### Working out the thickness of a film with (001) faces needed for a given minimum direct gap in TiO2 (I4_1/amd)

The question was at which thickness of a film with (001) faces the minimum direct gap of TiO2 (I4_1/amd) would reach 1.759 eV, within 0.010 eV, and we answered it with LDA calculations in CP2K. Only the settings 4.9, 7.3, 9.7 and 12.1 Å are admissible for the calculations.

To begin with we ran at 4.9 Å, and the result was 2.130 eV. That first run, at the outermost setting, gave a value that was too high. Nothing lay past it, so we went the other way to 9.7 Å, and the result was 1.788 eV. Since the last step had not gone far enough, we went on past it to 12.1 Å. That gave 1.760 eV. That was within the tolerance, so we stopped there.